Which of 16 films that contain antimony had an ionisation energy of 5.31 eV, within 0.03 eV? To find out, we calculated the ionisation energy of one candidate at a time, using HSE06 in VASP. We did not relax the structures in this step. They had already been relaxed with r2SCAN.

Earlier calculations had given us the band gap for each candidate. The table below lists them.

| candidate | crystal structure | film | band gap (eV) |
|---|---|---|---|
| Al5SbAs2P2(010) | Imm2 | 4.0 Å | 2.1 |
| SrCaSb(100) | I4/mmm | 4.8 Å | 0.5 |
| Al4GaSb2As3(11-20) | R3m | 8.3 Å | 1.5 |
| AlGa2SbAs2(11-20) | P3m1 | 4.1 Å | 2.2 |
| Al3Sb2As(010) | Imm2 | 6.4 Å | 0.8 |
| AlGa2Sb2As(11-20) | P3m1 | 6.4 Å | 0.7 |
| GeSnSb2Te5(010) | Cm | 12.4 Å | 0.9 |
| Al4SbAsP2(11-20) | R3m | 6.1 Å | 0.7 |
| AlGa4Sb5(100) | Imm2 | 8.7 Å | 1.3 |
| Al4GaSb5(100) | Imm2 | 6.5 Å | 0.6 |
| InCdSbS(11-20) | R3m | 4.4 Å | 2.6 |
| Al2Ga3Sb4As(100) | Imm2 | 4.3 Å | 1.5 |
| Ga4BSb2As3(11-20) | R3m | 8.0 Å | 1.1 |
| Al2InSbAs2(100) | Imm2 | 6.3 Å | 0.7 |
| Al2GaSb3(11-20) | P3m1 | 4.3 Å | 2.0 |
| GaIn4Sb3As2(010) | Cm | 8.9 Å | 1.5 |

Our choice was guided by earlier results for films that contain antimony. In those, a larger band gap had mostly come with a higher ionisation energy.

We began with Al2InSbAs2(100) and obtained an ionisation energy of 5.36 eV. The last value was too high, so we looked for a smaller band gap. With 0.6 eV, Al4GaSb5(100) fit, and it gave 5.29 eV. Its result fell within the tolerance of the target, and we ended the search after two runs.